Here the question was which of 11 crystals of space group C2/m that contain aluminium reaches a Young's modulus of 76.3 GPa, to within 10.0 GPa. The candidates were done one after another with PET-MAD-S 1.6 in UPET 0.3.1.

We already have the formation energy of each candidate from previous calculations. They are:

```
candidate      formation energy (eV/atom)
Mg3Al4                               0.04
Sc2Al3GaIn2N8                       -1.03
Y2AlGe2Sn                           -0.66
AlGaTe3                             -0.39
AlGaW2B2                            -0.26
Sc2Al3InN6                          -1.26
Y6AlInN8                            -1.60
AlIn2Sb2N                            0.11
AlGaS3                              -1.03
AlGaSe3                             -0.78
Sc2AlInN4                           -1.39
```

Earlier results for crystals of space group C2/m that contain aluminium show that those with a higher formation energy mostly have a lower Young's modulus. That gives a sensible way to choose which candidate to try.

1. For the first run I took AlGaS3, and the result is 109.3 GPa.
2. Too high, so the next choice is a crystal whose formation energy is higher. That is AlGaSe3, at -0.78 eV/atom, and it comes out at 84.8 GPa.

AlGaSe3 meets the target with 84.8 GPa, after two runs.